We are looking for a crystal among 12 crystals that contain indium with a band gap of 0.405 eV, give or take 0.100 eV. Each candidate is calculated in turn with MS2 in GPAW. Before these calculations, all structures were relaxed with PBEsol.

For each candidate the mean atomic mass is already available:

```
candidate	structure	mean atomic mass (u)
InCl	Cmcm	75
Li2InSb	P4/mmm	63
GaInN2	P-4m2	53
NaInF4	R-3m	36
VInO4	Cmcm	38
InCuSeS	P3m1	72
GaIn2P3	I-4m2	65
ScInSiSnO7	P1	38
NaInSe2	R-3m	74
InCuF4	Cmmm	42
AlGaIn2O6	P-6m2	42
InCuAsCl	R3m	72
```

Earlier results for crystals that contain indium show that those with a higher mean atomic mass mostly have a smaller band gap. We use that to pick the next candidate.

1. Starting with Li2InSb, we get 0.000 eV.
2. That is too low, so we pick a crystal with a lower mean atomic mass next: GaInN2, whose mean atomic mass is 53 u. It gives 0.340 eV.

This crystal meets the target of 0.405 eV within the tolerance, and the search ends.